The task: among 12 crystals with the spinel structure, find one with a maximum zone-centre phonon frequency without LO shift of 713.1 cm⁻¹, within 10.0 cm⁻¹. Each candidate takes an r2SCAN calculation in the unnamed code, run one after another. Each candidate's volume per atom is known from earlier calculations and is shown below.

| candidate | volume per atom (Å³) |
|---|---|
| Na2MoO4 | 13.3 |
| AlPt2O4 | 11.5 |
| Mg2SiO4 | 9.4 |
| CaIn2O4 | 14.3 |
| Cr2CdS4 | 19.4 |
| In2CdO4 | 13.9 |
| ZnGa2O4 | 10.3 |
| MnIn2O4 | 13.2 |
| Mg2SnO4 | 11.2 |
| Mg2TiO4 | 10.5 |
| Ga2CdO4 | 11.4 |
| MgIn2O4 | 12.8 |

For crystals with the spinel structure, earlier results suggest that the maximum zone-centre phonon frequency without LO shift is mostly lower when the volume per atom is larger. We let this guide the search.

Candidate one is AlPt2O4, and its maximum zone-centre phonon frequency without LO shift is 627.8 cm⁻¹. The result is below the target, so we move to a smaller volume per atom. The crystal ZnGa2O4, at 10.3 Å³, gives 709.2 cm⁻¹. That matches 713.1 cm⁻¹ closely enough, and we have found our crystal.